For HfTi3CN3 (R3m), the mean nearest-neighbour distance depends on biaxial strain in the (0001) plane. Which value gives 2.150 Å, within 0.002 Å? PBE calculations in VASP 6.6.1 decide. For this search, the available settings are -1, 0, +1 and +2 %. Values in between cannot be calculated.

First try: 0 %. This gives 2.161 Å.

Here the result is too high. It is known that stretching a crystal usually moves its atoms apart. Following this, we try -1 %. It yields 2.150 Å.

This is within the tolerance. The search ends.